The goal is a crystal with a mean nearest-neighbour distance of 2.0667 Å. A deviation of up to 0.0200 Å is accepted. There are 14 crystals that contain nitrogen to choose from. We calculate them one by one with r2SCAN in VASP 6.6.1.

The mean atomic mass of each candidate is already known. The table lists it.

```
candidate,structure,mean atomic mass (u)
NbNCl,Pmn2_1,47.45
Hf2Ru3N5,I4/mmm,73.02
ScAl2N3,I-4m2,23.49
Hf3Nb5C2N6,Amm2,69.25
Ga4As3N,P3m1,64.71
Sr4Bi2PN,Amm2,101.68
B2AsN,Cm,27.64
TaWMo2N4,Pmm2,76.59
LuYN2,P-3m1,72.97
ScGaN2,R-3m,35.67
Zr2InN,P6_3/mmc,77.82
MoN,zinc blende,54.98
TaMoN2,P-6m2,76.23
TaNbN2,C2/m,75.47
```

Among crystals that contain nitrogen, earlier results link a higher mean atomic mass to a larger mean nearest-neighbour distance in most cases. This guides the search. The first candidate is Ga4As3N. Its mean nearest-neighbour distance comes out at 2.2638 Å. Too high. The next candidate should have a lower mean atomic mass. NbNCl, at 47.45 u, gives 2.0739 Å. The crystal matches the target within the tolerance. The search ends.